### Which strain along [11-20] under uniaxial stress gives Sb2Te2Se (R3m) the volume per atom we want?

Using r2SCAN+D3(BJ) in VASP, I look for the strain along [11-20] under uniaxial stress at which the volume per atom of Sb2Te2Se (R3m) equals 30.612 Å³, within 0.010 Å³. Keep in mind that the calculations cover just -1, 0, +1 and +2 %. Values in between were not computed.

Starting at -1 %, I obtain 30.509 Å³. With the value too low, I look at what we know: stretching a crystal usually gives it more volume. This points me to +1 %, and that run gives 30.706 Å³. A straight line through the last two runs reaches the target at about 0.0 %. The nearest setting available is 0 %, and it gives 30.608 Å³. The result lies within the tolerance, so I am done after three runs.